Our target is a density of 6.972 g/cm³ for GeSn4C3 (P3m1), within 0.010 g/cm³, and the setting to vary is the biaxial strain in the (11-20) plane. Each run is an LDA calculation in CP2K 2026.2. The calculations can only be run at a fixed set of settings, however: -1.5, -0.75, 0, +0.75 and +1.5 %.

The opening run is made at 0 % and returns 6.835 g/cm³. So far the value is too low. Since stretching a crystal usually lowers its density, the next setting to try is −0.75 %, which gives 6.904 g/cm³. A straight line through the last two runs reaches the target at about −1.49 %. The nearest available setting is −1.5 %, which gives 6.974 g/cm³. That lies within the tolerance, and no further runs are needed.